This search looked for a crystal among 12 crystals of space group I-4 whose Young's modulus was 131 GPa to within 10 GPa. Each candidate was calculated separately with PBE in Quantum ESPRESSO. For each candidate, formation energy was available from earlier calculations and is shown here.

```
candidate  formation energy (eV/atom)
VPO4                            -2.17
BeCdSi2P4                       -0.26
Mg2SiSnN4                       -0.72
AlInCdTe4                       -0.42
Sc2CdS4                         -1.35
CsLiTeO4                        -1.39
SiGeS4                          -0.48
Si9Pb                            0.12
Si5GeC4                          0.03
KLi2AgF4                        -2.36
ZnIn2Se4                        -0.60
SiGe5N8                         -0.14
```

For crystals of space group I-4, earlier results indicated that Young's modulus mostly rose with formation energy, with a higher formation energy giving a higher Young's modulus. Candidates were chosen accordingly.

The first candidate was SiGeS4, with a Young's modulus of 38 GPa. The result was below the target, so the next candidate had a higher formation energy. This was Si9Pb (0.12 eV/atom), which gave 131 GPa. This crystal was accepted as the one sought, which ended the search.